At which pressure does the lattice parameter a of Cs2HgBiF6 (Fm-3m) reach 9.35 Å, within 0.01 Å? We answered this with calculations using PBEsol in VASP 6.6.1. The available runs are restricted to 0, 1, 2, 3 and 4 GPa, and intermediate settings were not computed.

A first calculation at 0 GPa yields 9.57 Å.

Given that pressure usually shortens the lattice parameters, a value that is too high points toward 2 GPa, and the run there gave 9.42 Å.

From a straight line through the two latest points, the target should lie at about 2.9 GPa. The closest setting, 3 GPa, gives 9.35 Å.

This lies within the tolerance around the target of 9.35 Å, so the search ends after three runs.